The density of ZrAs (P6_3/mmc) is to be brought to 6.691 g/cm³ (tolerance 0.010 g/cm³) by varying the biaxial strain in the (0001) plane. Each run uses PBEsol in the unnamed code. Available settings for the runs: 0, +1.2, +2.4 and +3.6 %. No other values can be run.

The first calculation, at 0 %, yields 6.947 g/cm³. With the value too high, +1.2 % is taken next, since stretching a crystal usually lowers its density. Obtained: 6.859 g/cm³. From a linear estimate through the last two points, the target lies at about +3.5 %. The nearest setting available is +3.6 %, which gives 6.685 g/cm³. The target was 6.691 g/cm³, and this result is within tolerance. Done.